At which biaxial strain in the (001) plane does the mean nearest-neighbour distance of Sc2ZnO4 (spinel) reach 2.035 Å, within 0.002 Å? We answer this with PBEsol calculations in the unnamed plane-wave code. No setting other than -2, -1, 0, +1 and +2 % can be sampled.

We start at 0 % and obtain 2.039 Å.

-1 % is chosen next because the value is too high and stretching a crystal usually moves its atoms apart. This run gives 2.030 Å.

The target of 2.035 Å is bracketed by the neighbouring settings -1 % and 0 %, and no setting lies in between. Of the two, 0 % comes closer with 2.039 Å, still outside the tolerance. Linear interpolation suggests about -0.4 %.